## Screening crystals of space group P-4m2 that contain tellurium by band gap

Using VASP 6.6.1 at the G0W0@PBE level, we looked for a crystal among 11 crystals of space group P-4m2 that contain tellurium whose band gap is 0.65 eV, within 0.08 eV, one calculation at a time. The geometries used here come from an earlier relaxation with PBEsol. Each candidate's mean atomic mass, already known, is given below.

| candidate | mean atomic mass (u) |
|---|---|
| Zn2TeSe | 84.3 |
| MgZnTe2 | 86.2 |
| LiGaTe2 | 83.0 |
| Zn4Te3Se | 90.4 |
| ZnPbTe2 | 131.9 |
| HgZnTe2 | 130.3 |
| Zn2TeS | 72.6 |
| Be2TeS | 44.4 |
| Be4Te3Se | 62.2 |
| Cd2TeS | 96.1 |
| Be2TeSe | 56.1 |

Among earlier results for crystals of space group P-4m2 that contain tellurium, those with a higher mean atomic mass mostly have a smaller band gap, which guides the choice here.

First up is Be2TeS: its band gap comes out at 2.47 eV. The value is too high, so the next candidate, Cd2TeS, has a higher mean atomic mass (96.1 u). It yields 1.09 eV. The result is above the target, so we moved to HgZnTe2, whose mean atomic mass is higher at 130.3 u. It gives 0.68 eV. This meets the target of 0.65 eV, so it is the crystal in question.